Goal: a formation energy of −0.1551 eV/atom, within 0.0200 eV/atom, among 9 crystals that contain aluminium. Method LDA, program VASP 6.6.1, one crystal per run.

Candidates with their mean nearest-neighbour distance, as calculated before:

| candidate | mean nearest-neighbour distance (Å) |
|---|---|
| TaMnAlNi (F-43m) | 2.54 |
| Al4CoNi3Si4 (Cm) | 2.32 |
| LaYAl2O6 (Imm2) | 1.96 |
| Al2Ge2Te5 (P-3m1) | 2.81 |
| Ce3Al (Cu3Au type) | 3.19 |
| Al3Rh (P6_3/mmc) | 2.48 |
| ZrAlPb2 (Pmma) | 2.98 |
| Al5SbAs2P2 (I-4m2) | 2.43 |
| Al3Ga5SbAs4N3 (P3m1) | 2.17 |

Guide for the search: in earlier results for crystals that contain aluminium, formation energy mostly rises with mean nearest-neighbour distance, a larger mean nearest-neighbour distance going with a higher formation energy.

TaMnAlNi first. Result −0.3342 eV/atom. This is too low, so the next candidate has a larger mean nearest-neighbour distance: Al2Ge2Te5, with 2.81 Å. It gives −0.2312 eV/atom. Linear estimate puts the mean nearest-neighbour distance at about 3.01 Å, so ZrAlPb2 (2.98 Å) is next. It gives 0.0077 eV/atom. Result of the search: none. The target was −0.1551 eV/atom, and the results together with the guiding rule narrowed the mean nearest-neighbour distance of the wanted crystal to the range 2.81 Å to 2.98 Å. The untried candidates all lie outside it. Of the three runs made, the one for Al2Ge2Te5 came nearest, with −0.2312 eV/atom.